The aim is to find, among 10 crystals of space group R-3m, one with a linear thermal expansion coefficient at 300 K of 16.92 ×10⁻⁶/K within 0.50 ×10⁻⁶/K. Candidates are calculated one after the other with PBEsol in VASP. The following table gives each candidate with its shear modulus, taken from earlier calculations.

| candidate | shear modulus (GPa) |
|---|---|
| Al3Ag | 34.2 |
| LuOF | 69.3 |
| RbLuS2 | 30.9 |
| NaBiSe2 | 22.2 |
| YMg2B6 | 130.2 |
| GaInAs2 | 24.5 |
| Ta2VB6 | 221.8 |
| TlBiTe2 | 20.9 |
| LiGaO2 | 81.4 |
| NaTiS2 | 42.2 |

Among crystals of space group R-3m, a higher shear modulus has mostly gone with a smaller linear thermal expansion coefficient at 300 K in earlier results, and the search uses this as a guide.

The first candidate is Al3Ag, with a linear thermal expansion coefficient at 300 K of 18.23 ×10⁻⁶/K. This is too high, so a crystal with a higher shear modulus is next: NaTiS2, with a shear modulus of 42.2 GPa. It gives 16.59 ×10⁻⁶/K. This crystal meets the target of 16.92 ×10⁻⁶/K within the tolerance, and the search stops.